Target: a band gap of 0.980 eV for MoTeSe (R3m), within 0.007 eV. Variable: biaxial strain in the (0001) plane. Method: GLLB-SC in GPAW. The crystal structures were relaxed beforehand with PBE+D3(BJ). Only the settings -1, 0, +1 and +2 % are accessible to the calculations.

Starting point: 0 %, with a result of 0.917 eV. The value is too low. With a single run the direction is unknown, so a second run follows at +1 %, giving 0.868 eV. A straight line through the two latest results gives about −1.3 %. The nearest setting that can be used is −1 %. It gives 0.976 eV. With this result inside the tolerance of the target, the search is complete.